Searching crystals of four elements for a target band gap

One candidate at a time, SCAN calculations in GPAW give the band gap of 10 crystals of four elements, until one reaches 3.30 eV within 0.10 eV. Before these calculations, the crystal structures had been relaxed with PBEsol.

Below, the mean atomic mass is listed for each candidate. These values are already known.

| candidate | mean atomic mass (u) |
|---|---|
| Lu2GaInO6 (R3) | 63.0 |
| ZrHf2TiO8 (I-42m) | 52.0 |
| ZrTaNbGa9 (Cm) | 82.7 |
| Sc2GaInO6 (Cm) | 37.0 |
| GaTlTeSe (P4mm) | 120.2 |
| Hf3CoRu2B3 (Amm2) | 92.1 |
| FeCoNiPt (Pmmm) | 92.1 |
| ScVSiGe (Pmc2_1) | 49.2 |
| CsRbMnH6 (F-43m) | 31.0 |
| ZnCdSn2O6 (R3) | 51.1 |

Within crystals of four elements, earlier results link a higher mean atomic mass to a smaller band gap in most cases. This points the search to the next candidate. We begin with ZnCdSn2O6. Its band gap comes out as 1.81 eV. The last value is too low. A lower mean atomic mass points to CsRbMnH6, at 31.0 u, which gives 3.50 eV. The last two results, joined by a straight line, reach the target at a mean atomic mass of about 33.4 u. Next comes Sc2GaInO6, the closest left at 37.0 u, which gives 3.36 eV. That settles the search: this crystal is the one wanted.